Goal: an elastic constant C13 of 197.96 GPa, within 7.00 GPa, among 10 crystals of two elements. Method rev-vdW-DF2, program CP2K 2026.2, one crystal per run. Earlier calculations give the following mean nearest-neighbour distance for the candidates.

\begin{tabular}{lrr}
\hline
candidate & structure & mean nearest-neighbour distance (Å) \\
\hline
PtSe2 & CdI2 type & 2.5450 \\
CdI2 & R-3m & 3.0389 \\
NbB2 & P6/mmm & 2.0085 \\
PbS & rock salt & 3.0145 \\
TiS2 & CdI2 type & 2.4234 \\
WN & wurtzite & 1.9929 \\
LiCl & I4/mmm & 2.4821 \\
InTe & P6\_3/mmc & 2.8526 \\
TiB2 & P6/mmm & 1.9552 \\
Sb2S3 & R-3m & 2.7550 \\
\hline
\end{tabular}

For crystals of two elements, earlier results give a trend: where the mean nearest-neighbour distance is larger, the elastic constant C13 is mostly lower. The choice of candidates follows this.

Began with WN, which gives 241.69 GPa.

Too high, so the search moves to a larger mean nearest-neighbour distance. NbB2, with 2.0085 Å, gives 193.20 GPa.

This crystal fits. No further candidates checked.